Using PBE0@PBE in GPAW, we look for the biaxial strain in its plane at which TlI (single layer) reaches an electron affinity of 1.96 eV, allowing a deviation of 0.01 eV. The geometries entering these calculations come from an earlier relaxation with r2SCAN+rVV10. We cannot choose the setting freely, because runs are possible only at 0, +1.5, +3 and +6 %.

At 0 %, the starting point, the result is 1.89 eV. Since the first run, made at the end of the range, gave a value that was too low, every setting that could raise it lies on the same side. We take +3 % next and find 2.02 eV. A linear estimate based on the last two runs places the target at roughly +1.6 %. At +1.5 %, the closest setting we can use, the result is 1.96 eV. Since this lies within the tolerance, no further runs are needed. In total the search took three runs.